Finding a crystal with a given surface energy among films that contain tungsten

Target: a surface energy of 1.0 J/m², within 0.1 J/m², from a pool of 9 films that contain tungsten. Each run covers one candidate, using PBEsol in the unnamed plane-wave code.

Below, each candidate is listed with its mean nearest-neighbour distance from earlier calculations.

| candidate | crystal structure | film | mean nearest-neighbour distance (Å) |
|---|---|---|---|
| V3Al2WC2(11-20) | P3m1 | 5.8 Å | 2.1280 |
| TiWO4(100) | Cmmm | 13.3 Å | 1.9092 |
| TiW(010) | Cmmm | 4.5 Å | 2.6007 |
| WO2(001) | rutile | 8.0 Å | 1.9610 |
| YWO4(010) | Cmmm | 10.3 Å | 1.9928 |
| TaW6(010) | Fmmm | 4.5 Å | 2.5971 |
| TaW2Si6(100) | C2/m | 15.8 Å | 2.5783 |
| W2MoSi6(100) | C2/m | 15.6 Å | 2.5609 |
| CrW2MoN4(010) | Cm | 5.7 Å | 2.0147 |

For films that contain tungsten, earlier results mostly pair a larger mean nearest-neighbour distance with a higher surface energy. Candidates are picked with this in mind.

We start with TaW2Si6(100), which gives 2.6 J/m². Too high. Moving to a smaller mean nearest-neighbour distance, we try CrW2MoN4(010) (2.0147 Å) and get 2.3 J/m². Above target, so we choose a smaller mean nearest-neighbour distance. TiWO4(100) (1.9092 Å) gives 0.9 J/m². That matches the target of 1.0 J/m², and the search among crystals stops here.